Finding the pressure at which TiTaNb5N7 (I4mm) reaches a target mean nearest-neighbour distance

The question is at which pressure the mean nearest-neighbour distance of TiTaNb5N7 (I4mm) reaches 2.1623 Å, within 0.0009 Å. This can be answered with calculations using PET-MAD-S 1.6 in UPET 0.3.1. Runs can be set up at 0, 2, 4 and 8 GPa, but not at any setting other than these.

The first run, at 8 GPa, gives 2.1431 Å. So far the result is too low, and because pressure usually brings the atoms closer together, the search moves to 2 GPa. That run gives 2.1571 Å. A linear estimate based on the last two runs suggests −0.2 GPa. The closest setting is 0 GPa, and the calculation there gives 2.1619 Å. That counts as a match for the target, and the search is finished after three runs.

For reference, the table below lists every run from above in the order they were run.

| pressure (GPa) | mean nearest-neighbour distance (Å) |
|---|---|
| 8 | 2.1431 |
| 2 | 2.1571 |
| 0 | 2.1619 |